The question is which of 10 crystals that contain fluorine has a minimum direct gap of 5.666 eV, within 0.200 eV. I answer it by calculating the candidates one after another with PBE0@PBE in GPAW. Before these calculations, the structures had been relaxed with PBE.

For every candidate I already have the mean atomic mass, given in this table.

<table>
<tr><th>candidate</th><th>structure</th><th>mean atomic mass (u)</th></tr>
<tr><td>BaPbF4</td><td>R-3m</td><td>70.09</td></tr>
<tr><td>CaLiAlF6</td><td>P-31c</td><td>20.89</td></tr>
<tr><td>MgZnF4</td><td>Cmmm</td><td>27.61</td></tr>
<tr><td>CaF2</td><td>Pnma</td><td>26.02</td></tr>
<tr><td>BaGaAgF6</td><td>P312</td><td>47.66</td></tr>
<tr><td>CaBPF10</td><td>P-62m</td><td>20.91</td></tr>
<tr><td>SrMgF4</td><td>Cmc2_1</td><td>31.32</td></tr>
<tr><td>LiHF2</td><td>R-3m</td><td>11.49</td></tr>
<tr><td>Sn3PO4F3</td><td>R3</td><td>46.19</td></tr>
<tr><td>Cs4PdPtF12</td><td>R-3m</td><td>58.95</td></tr>
</table>

Among crystals that contain fluorine, earlier results show that a higher mean atomic mass mostly goes with a smaller minimum direct gap. I let this guide which candidate to try. The first calculation, for SrMgF4, gives 9.686 eV. Since the result is too high, I moved to Cs4PdPtF12, whose mean atomic mass is higher at 58.95 u. The result is 4.564 eV. Drawing a straight line through the two latest results suggests a mean atomic mass of roughly 53.01 u. The closest remaining crystal is BaGaAgF6, at 47.66 u, which yields 5.549 eV. I therefore ended the search here, since this is the crystal I set out to find.